# Biaxial strain in the (100) plane required for a target minimum direct gap in Ga3InN4 (Cm)

The aim was a minimum direct gap of 1.89 eV for Ga3InN4 (Cm), with a tolerance of 0.01 eV, reached by varying the biaxial strain in the (100) plane. All runs were done in GPAW at the HSE06@PBE level. All crystals were taken in structures that had already been relaxed with PBE. Runs were available for -1, -0.5, 0, +0.5 and +1 %, and only for these.

The run at +0.5 % came first and yielded 1.92 eV. The value was above the target. With one run only the direction was unknown, so +1 % was tried next, giving 1.89 eV. With this the target of 1.89 eV was met within the tolerance, and the search stopped.